A formation energy of -0.8369 eV/atom, with a tolerance of 0.0300 eV/atom, is to be found among 8 crystals of space group Pmm2 that contain sulfur. Each candidate is calculated separately with r2SCAN in VASP. From earlier calculations, mean nearest-neighbour distance is available for every candidate and is given in the table below.

<table>
<tr><th>candidate</th><th>mean nearest-neighbour distance (Å)</th></tr>
<tr><td>NaAlTeS</td><td>2.496</td></tr>
<tr><td>TlCuSeS</td><td>2.411</td></tr>
<tr><td>KGaSO</td><td>2.179</td></tr>
<tr><td>SnPb3S4</td><td>2.812</td></tr>
<tr><td>CdHgTeS</td><td>2.649</td></tr>
<tr><td>Cd8Te6SeS</td><td>2.720</td></tr>
<tr><td>Zn4SeS3</td><td>2.347</td></tr>
<tr><td>Cd2Ge2Te2SeS</td><td>2.666</td></tr>
</table>

Earlier results for crystals of space group Pmm2 that contain sulfur indicate that those with a larger mean nearest-neighbour distance mostly have a higher formation energy, and the choice was guided by this.

The search begins with KGaSO. Its formation energy comes out as -1.3857 eV/atom. Too low a value is obtained, so the search moves to a larger mean nearest-neighbour distance. NaAlTeS, at 2.496 Å, gives -1.0194 eV/atom. The linear estimate based on the last two points gives a mean nearest-neighbour distance of about 2.654 Å. Among the candidates not yet calculated, CdHgTeS is closest at 2.649 Å. It gives -0.3972 eV/atom. No crystal meeting the criterion was identified in three runs. The required mean nearest-neighbour distance is estimated to lie between 2.496 Å and 2.649 Å, judging from the results obtained and the rule followed in the search. None of the candidates not yet computed has a value in that range. The best result was recorded for NaAlTeS: -1.0194 eV/atom.